The aim here is to find the biaxial strain in its plane at which the electron affinity of Sb6Te8S (single layer) comes to 4.329 eV, within 0.020 eV. Each step is an AM05 calculation run in SIESTA 5.4.2. Calculations are available only at 0, +0.8, +1.6 and +2.4 %, so the answer has to be one of these settings.

A first calculation at +0.8 % yields 4.449 eV.

We are above the target, but one result is not enough to fix the direction. A run at 0 % gives 4.332 eV. We stop here, since 4.332 eV at 0 % lies within the tolerance. This took two runs.